The strain along [0001] under uniaxial stress at which Ga3AlN4 (P3m1) reaches a given mean nearest-neighbour distance

At what strain along [0001] under uniaxial stress does the mean nearest-neighbour distance of Ga3AlN4 (P3m1) come to 1.942 Å, within 0.001 Å? This is answered by calculations with LAK, carried out in VASP. The data set contains runs for -1.6, 0, +0.8 and +1.6 %, and for no other settings.

The first run, at 0 %, gives 1.937 Å. The value so far is too low. Since stretching a crystal usually moves its atoms apart, the next run uses +1.6 %, which gives 1.945 Å. A straight line through the last two runs reaches the target at about +1.00 %. The nearest available setting is +0.8 %, which gives 1.941 Å. This meets the target of 1.942 Å within the tolerance. The search took three runs in total.